### Which of the crystals of space group P4mm has the wanted minimum optical phonon frequency

Among 12 crystals of space group P4mm, we looked for one with a minimum optical phonon frequency of 95.8 cm⁻¹, within 2.0 cm⁻¹. The minimum optical phonon frequency was calculated with SevenNet-l3i5 in SevenNet 0.13.0, candidate by candidate. The table shows the bulk modulus of the candidates, as found in earlier calculations.

| candidate | bulk modulus (GPa) |
|---|---|
| NbCr2MoN2 | 189 |
| Ti2Al5Co2Rh5 | 202 |
| Fe2Co3Pt3 | 221 |
| CuPtIrRu | 190 |
| Mn2Cu2BiAs | 53 |
| SrMg2N2 | 68 |
| ZnCuSn2O4 | 77 |
| Sr2Li2SeSF2 | 52 |
| LaCeTa2Te2 | 68 |
| Ti3VCN3 | 281 |
| LaYCu2Sb4 | 65 |
| Al3NiIrRu | 199 |

Earlier results for crystals of space group P4mm showed a pattern. Those with a higher bulk modulus mostly had a higher minimum optical phonon frequency. This guided the choice.

A first calculation on CuPtIrRu gave a minimum optical phonon frequency of 74.8 cm⁻¹.

The result was below the target. We chose Fe2Co3Pt3, whose bulk modulus was higher at 221 GPa. It gave 77.4 cm⁻¹.

The value fell short, so we moved to a higher bulk modulus. Ti3VCN3, at 281 GPa, gave 146.0 cm⁻¹.

The target window for bulk modulus was set at 221 GPa to 281 GPa. It followed from the earlier results and the rule that guided the search. No candidate left untried had a bulk modulus inside it. The nearest value was Fe2Co3Pt3's, 77.4 cm⁻¹. The search ended there.